Finding the biaxial strain in the (010) plane that gives RuWO4 (Cmmm) a chosen density

The question now is at which biaxial strain in the (010) plane the density of RuWO4 (Cmmm) reaches 9.025 g/cm³, to within 0.030 g/cm³. I answer it with PET-MAD-S 1.6 calculations in UPET. My calculations are limited to the following settings: -2, -1, 0, +1 and +2 %.

The first run, at 0 %, gives 8.869 g/cm³. The current result is too low. I use the fact that stretching a crystal usually lowers its density, so -1 % is the natural next step. It gives 9.010 g/cm³. That is within the tolerance, so I stop here.